## Searching crystals that contain arsenic for a wanted effective electron mass

Here we search 12 crystals that contain arsenic for one whose effective electron mass comes to 0.46 mₑ within 0.02 mₑ. Calculations with LAK in VASP are run for one candidate at a time. The structures themselves come from an earlier relaxation with r2SCAN, not from the method used for the properties. For each candidate, the band gap is known from previous calculations. These values are collected here.

```
candidate            band gap (eV)
AlAsO4 (P3_121)                5.0
Al5InSb4As2 (P3m1)             1.0
Al3In2Sb2As3 (R3m)             0.3
Ga3In3Sb5As (Cm)               0.3
B5Sb3As2 (Imm2)                1.1
In8As5P3 (P2)                  0.9
AlBAs2 (I2_12_12_1)            1.6
AlIn5As6 (Cm)                  0.9
Au3AsSe3 (R3c)                 1.5
La4AsN3 (Pm-3m)                0.3
Cs3SbAsI9 (P3m1)               1.6
AlIn2AsN4 (I-4)                0.6
```

Our choice was guided by earlier results for crystals that contain arsenic, which show that those with a larger band gap mostly also have a larger effective electron mass.

1. Our first choice is La4AsN3, with a calculated effective electron mass of 0.16 mₑ.
2. That lies below the target, so we move to AlBAs2, which has a larger band gap of 1.6 eV. The calculation gives 0.38 mₑ.
3. That is too low. The next candidate should have a larger band gap, so we choose AlAsO4, with 5.0 eV, and obtain 0.47 mₑ.

This crystal fulfils the target of 0.46 mₑ. It is the one we were looking for, found after three runs.